### Searching crystals that contain titanium for a wanted volume per atom

Which of 12 crystals that contain titanium has a volume per atom of 14.753 Å³, within 0.200 Å³? The volume per atom was calculated with PBE in VASP, one candidate at a time.

Below are the candidates with their mean atomic mass, a property known in advance.

```
candidate,mean atomic mass (u)
Zr2TiSnO8 (I-4m2),39.75
TiCoGe2 (P4/mmm),63.02
TiPd (CsCl type),77.14
Hf3Ti2Ta3 (Pmma),146.76
NdTiSO2 (P4/mmm),51.23
Zr2HfTiO8 (P-4m2),44.73
TiTaCu2 (Heusler),88.98
ZrTiPt2Si2 (Pmn2_1),97.57
TiCu (CsCl type),55.71
Ba3Ti4PbO12 (I4mm),50.13
TiCo6Mo (P4/mmm),62.18
TiSi2SnO8 (Pmmn),29.23
```

Earlier data on crystals that contain titanium point the way here. Those with a higher mean atomic mass mostly show a larger volume per atom. Starting with Zr2HfTiO8, the calculated volume per atom is 11.130 Å³. Below the target, so the search turns to a higher mean atomic mass. For TiTaCu2, with a mean atomic mass of 88.98 u, the result is 14.871 Å³. This crystal is the one we were looking for, so the search stops here.